# Selecting from crystals that contain manganese by transverse speed of sound

Search over 10 crystals that contain manganese for a transverse speed of sound of 3.1 km/s, within 0.1 km/s. One MACE-MPA-0+D3(BJ) calculation per candidate, run in MACE. The table lists the mean nearest-neighbour distance of each candidate, taken from earlier calculations.

```
candidate              mean nearest-neighbour distance (Å)
La2MnCdO6 (R-3)                                      2.046
TiMnIrGe (F-43m)                                     2.594
BaMgMnO3 (Imm2)                                      2.204
CsRbMnHgF6 (P4_2/mmc)                                2.350
CsRbMnF6 (F-43m)                                     2.135
HfMnIrGe (F-43m)                                     2.693
Rb2MnF6 (Fm-3m)                                      2.117
MnGa2O4 (spinel)                                     2.028
SrMnSeO6 (P312)                                      1.914
MnCdSe2 (Cm)                                         2.560
```

In earlier results for crystals that contain manganese, mean nearest-neighbour distance and transverse speed of sound mostly move in opposite directions: a larger mean nearest-neighbour distance goes with a lower transverse speed of sound. The next candidate is chosen on that basis.

CsRbMnHgF6 is calculated first and gives 2.2 km/s. To bring the value up, MnGa2O4 is chosen for its smaller mean nearest-neighbour distance (2.028 Å). Result: 3.2 km/s. The result is close enough to 3.1 km/s, and the search ends with this crystal.